Finding the biaxial strain in the (001) plane that gives ZrHfSi2O8 (I-4m2) a chosen band gap

The aim is to find the biaxial strain in the (001) plane at which ZrHfSi2O8 (I-4m2) has a band gap of 4.55 eV, within 0.02 eV. The runs were made with PBEsol in VASP 6.6.1. Only the settings 0, +1.5, +3 and +4.5 % are available for runs.

A first run is made at +4.5 %. It gives 4.42 eV. The search began at the edge of the available settings, where the result came out too low. This leaves one direction open, and the run with +3 % gives 4.54 eV. This is close enough to the target to fall within the tolerance, and the search finishes with two runs.